### Biaxial strain in its plane as a control on the film height of PdSeO3 (single layer)

At which biaxial strain in its plane does the film height of PdSeO3 (single layer) reach 4.02 Å, within 0.01 Å? I answer this question with calculations using PBEsol in VASP. The available data are limited to the settings -1.5, 0, +1.5 and +3 %.

I started the search at 0 %, where the value comes out as 3.96 Å.

Being below the target, this result calls for a second run to establish the direction. At +3 % I obtain 3.82 Å.

Drawing a straight line through the two most recent points, I expect the target at about −1.3 %. The nearest setting I can use is −1.5 %, giving 4.02 Å.

This lies within the tolerance of the target, so I end the search here, after three runs.

All of the runs discussed so far appear in the table that follows, in the order in which I performed them.

\begin{tabular}{lr}
\hline
strain (\%) & height (Å) \\
\hline
0 & 3.96 \\
3 & 3.82 \\
-1.5 & 4.02 \\
\hline
\end{tabular}